This search varies the pressure for LuAuSn (P6_3mc) until its lattice parameter a comes within 0.003 Å of 4.578 Å. Each run uses MACE-MPA-0 in MACE. Runs are possible only at 0, 1.5, 3, 4.5 and 6 GPa.

A run at 0 GPa opens the search with 4.627 Å. Because pressure usually shortens the lattice parameters, a value that is too high calls for a step toward 1.5 GPa. That run yields 4.607 Å. A linear estimate places the target at about 3.7 GPa. Since 3 GPa is the nearest available setting, the next run uses it and gives 4.591 Å. The linear estimate from the last two runs is about 4.2 GPa. We run at 4.5 GPa, the closest available setting, and get 4.578 Å. This meets the target of 4.578 Å within the tolerance, and the search stops.